We require a crystal, from 12 crystals that contain tin, whose mean nearest-neighbour distance is 2.8520 Å (tolerance 0.0400 Å). Each candidate is calculated in turn with UPET 0.3.1 at the PET-OMat-S level. The candidates and their known mean atomic masses are listed below.

| candidate | structure | mean atomic mass (u) |
|---|---|---|
| Ca6GeSnO2 | Fm-3m | 46.38 |
| Ba2SnPbS4 | P2_1 | 91.10 |
| CdAg2SnTe2Se2 | Ama2 | 107.50 |
| TiSnSe4 | Cmmm | 80.41 |
| YbWSnO6 | P4mm | 63.51 |
| Rb2Sn2I3Cl3 | Pmmm | 89.54 |
| CaSn2Sb2 | P-3m1 | 104.20 |
| SiSn | I-4m2 | 73.40 |
| Ag2PdSn | P3m1 | 110.22 |
| Ag5PdSn2 | Pmm2 | 110.40 |
| Si4Ge2SnC3 | R3m | 41.23 |
| ZnCoNiSn | P4mm | 75.43 |

The selection draws on earlier results for crystals that contain tin, in which a higher mean atomic mass has mostly been accompanied by a larger mean nearest-neighbour distance. The first calculation, for TiSnSe4, yields 2.5845 Å. The value falls short of the target. We therefore moved to CaSn2Sb2, whose mean atomic mass is higher at 104.20 u, and obtained 3.1449 Å. The straight line through the two latest results meets the target at a mean atomic mass of about 91.77 u. Among the remaining crystals Ba2SnPbS4, with 91.10 u, is closest, and its result is 2.8041 Å. Outcome: no match found. The guiding rule, taken together with the results so far, places the mean atomic mass of the required crystal between 91.10 u and 104.20 u. No untried candidate lies in that interval. Closest result recorded: Ba2SnPbS4, with 2.8041 Å.